## Which of the crystals that contain oxygen reaches a wanted maximum zone-centre phonon frequency without LO shift

I look among 9 crystals that contain oxygen for one with a maximum zone-centre phonon frequency without LO shift of 669.0 cm⁻¹ within 10.0 cm⁻¹, calculating each candidate in turn with r2SCAN in the unnamed code. The mean nearest-neighbour distance of each candidate is known from earlier calculations and is listed below.

```
candidate	mean nearest-neighbour distance (Å)
Y2ScAu3O6 (C2/m)	2.076
HfGeO4 (P6_3mc)	1.765
Zn3CdSO3 (Pm)	2.029
Al4CN2O (I-42m)	1.907
CoAsO3 (P4mm)	1.889
La2MgSiO6 (R-3)	1.961
NaNbO3 (R3c)	1.987
Bi2SeO2 (I4/mmm)	2.513
Li2CuO2 (Immm)	1.937
```

Earlier results for crystals that contain oxygen show that those with a larger mean nearest-neighbour distance mostly have a lower maximum zone-centre phonon frequency without LO shift. I used this to choose among the candidates.

1. Starting with NaNbO3, I obtain a maximum zone-centre phonon frequency without LO shift of 916.6 cm⁻¹.
2. Too high, so next comes Y2ScAu3O6 with a larger mean nearest-neighbour distance of 2.076 Å, giving 664.3 cm⁻¹.

It matches the target of 669.0 cm⁻¹, so the search ends with this crystal.